Which of these 10 crystals that contain lead has a maximum zone-centre phonon frequency without LO shift of 175.2 cm⁻¹, give or take 20.0 cm⁻¹? We go through them one by one, computing the maximum zone-centre phonon frequency without LO shift with PET-OMat-S in UPET 0.3.1.

The earlier calculations give us the mean nearest-neighbour distance of every candidate, as the table shows:

```
candidate            mean nearest-neighbour distance (Å)
CaMnPb (P4/nmm)                                    3.019
CdPbS2 (P3m1)                                      2.645
Zr10Pb7 (P-31m)                                    2.960
ZrTiPb2S6 (Amm2)                                   2.427
Zn2HgPbTe4 (Cm)                                    2.752
YNiPb3 (Cmmm)                                      2.743
Sn2PbTe2Se (P2_1/m)                                3.102
Sc2SnPbO6 (P4/mmm)                                 2.201
LaPb2BiO6 (R-3)                                    2.269
Si7Pb (R3m)                                        2.396
```

For crystals that contain lead, earlier results show that the mean nearest-neighbour distance and the maximum zone-centre phonon frequency without LO shift mostly move in opposite directions, with a larger mean nearest-neighbour distance going along with a lower maximum zone-centre phonon frequency without LO shift, and that guides the search.

Beginning with ZrTiPb2S6, we get a maximum zone-centre phonon frequency without LO shift of 383.4 cm⁻¹.

The result is too high, so a crystal with a larger mean nearest-neighbour distance comes next: Zn2HgPbTe4, with a mean nearest-neighbour distance of 2.752 Å. It gives 171.4 cm⁻¹.

That settles it: this crystal is the one we were looking for.